BaTiS3 (P6_3/mmc): setting the change in volume per atom by way of the pressure

Here the task is to find which pressure gives BaTiS3 (P6_3/mmc) a change in volume per atom of -3.327 %, within 0.300 %, and SevenNet-0 calculations in SevenNet do the work. What we have to work with is a fixed set of settings, namely 1.5, 3, 4.5 and 6 GPa.

The first run is at 6 GPa, and it comes out at -10.253 %.
An extreme setting was tried first, and its value is too low. The search therefore moves to the remaining side, starting with 4.5 GPa, which yields -8.376 %.
Following a straight line through the last two results lands us near 0.5 GPa. Running at the closest setting, 1.5 GPa, we get -3.390 %.
So we have hit the target of -3.327 % within the tolerance, and it took three runs in total.